The aim here is to find the biaxial strain in the (100) plane at which the band gap of SiGe3O8 (Cmmm) reaches 1.26 eV, within 0.02 eV. Calculations with AM05 in SIESTA 5.4.2 provide the answer. The structures themselves were not optimized in this step but had already been relaxed with PBE. Runs are available at 0, +0.5, +1 and +1.5 % and at no other settings.

A first calculation at 0 % yields 1.63 eV.
The search began at the edge of the range, where the result turned out too high. That narrowed the options to settings on one side only, and the following run, with +0.5 %, gives 1.50 eV.
A linear estimate from the last two runs points to roughly +1.42 %, so the next run uses the nearest available setting, +1.5 %, and yields 1.26 eV.
This is within the tolerance of the target value, so no further runs are needed.